The task: find the strain along [110] under uniaxial stress at which BaHg2As2 (I4/mmm) has a transverse strain of 0.859 %, give or take 0.080 %. Each trial is a WC calculation run in SIESTA. For this exercise, a calculation can be done at -2.4, -1.2, +1.2 and +2.4 %, but not in between or beyond these values.

Run one is at -1.2 % and yields 0.407 %.

The value so far is too low. Since a crystal that is stretched in one direction usually shrinks across it, the next setting should be -2.4 %. It gives 0.843 %.

That is within the tolerance of the target, so no further runs are needed.